**Which of the crystals that contain titanium has the wanted shear modulus**

We now ask which of 9 crystals that contain titanium has a shear modulus of 112.04 GPa, within 2.00 GPa. The shear modulus is calculated with PET-OMat-S in UPET, one candidate at a time. Before starting, it helps to recall the formation energy of the candidates, known from earlier calculations:

```
candidate       structure  formation energy (eV/atom)
Ti2TaWSi4            Pmm2                       -0.32
Zr2TiPdSi4             Pm                       -0.66
Hf4Ti3IrSi8            Pm                       -0.69
Ti4BS2N             P-3m1                       -1.34
TiNiGe       half-Heusler                       -0.67
TiNbPC                R3m                       -0.81
Ti2W5                C2/m                       -0.05
Ti3NbAl6Ni2          P2/m                       -0.45
Ti3Ga2Pd3B           Amm2                       -0.47
```

To choose among the candidates, we use a trend seen in earlier results for crystals that contain titanium: those with a higher formation energy mostly show a lower shear modulus.

The calculation for TiNiGe comes first and gives 77.95 GPa. That lies below the target, so we look for a lower formation energy. The choice is Ti4BS2N, whose formation energy is -1.34 eV/atom, and the result is 112.25 GPa. Since this falls within the tolerance, this crystal is the answer, found after two runs.